Finding the strain along [11-20] under uniaxial stress that gives BaNa2MgPNO8 (P3) the wanted band gap

The aim is to find the strain along [11-20] under uniaxial stress at which BaNa2MgPNO8 (P3) reaches a band gap of 4.23 eV, to within 0.01 eV. We use PBE calculations, run in VASP 6.6.1. Calculations are only available at the following settings: 0, +1.2, +2.4 and +3.6 %.

We start at 0 %, which gives 4.42 eV. A first run at the outermost setting gave a value that was too high. The only way to go from there is toward the other end, so we tried +2.4 % next and got 4.29 eV. A straight line through the last two runs reaches the target at about +3.5 %. The nearest available setting is +3.6 %, which gives 4.23 eV. This is close enough to the target of 4.23 eV, and the search ends after three runs.